## Adjusting strain along [0001] under uniaxial stress to reach a chosen volume per atom in AlGa3In3Sb7 (R3m)

I wanted to find the strain along [0001] under uniaxial stress at which the volume per atom of AlGa3In3Sb7 (R3m) reaches 33.07 Å³, within 0.03 Å³, using LAK calculations in VASP. My runs are restricted to a fixed set of settings, namely -3, -2, -1 and 0 %.

At 0 %, the first result was 33.66 Å³. The value so far is too high. Since stretching a crystal usually gives it more volume, I moved to -1 %, which gave 33.46 Å³. From a straight line through the last two runs I expected the target near -3.0 %. The run at -3 %, the nearest setting, gave 33.07 Å³. The result lies within the tolerance of the target, so no further runs are needed.